Which of these 10 crystals that contain arsenic reaches a formation energy of -0.501 eV/atom, within 0.020 eV/atom? We find out by running SevenNet-l3i5 in SevenNet 0.13.0 on one candidate after another. The mean atomic mass is already known for every candidate, as listed below.

| candidate | mean atomic mass (u) |
|---|---|
| AlIn5Sb2As4 (C222) | 95.4 |
| Mg6BiSbAs2 (Aem2) | 62.6 |
| Al2AsP (R-3m) | 40.0 |
| Al3Ga3As2P4 (Pmm2) | 47.0 |
| AlGaIn4As6 (Cm) | 83.8 |
| BaZn2As2 (I4/mmm) | 83.6 |
| WAs2 (I4/mcm) | 111.2 |
| Cd3AsP (P-6m2) | 88.6 |
| MgSnAs2 (P3m1) | 73.2 |
| In3SbAs2 (Imm2) | 102.7 |

Among crystals that contain arsenic, a higher mean atomic mass mostly goes with a higher formation energy, according to earlier results. That helps us pick the next candidate. First up is Mg6BiSbAs2, with a formation energy of -0.409 eV/atom. The value is too high. Going to a lower mean atomic mass, the next candidate is Al3Ga3As2P4 at 47.0 u, giving -0.497 eV/atom. That is within the tolerance, so the search is over.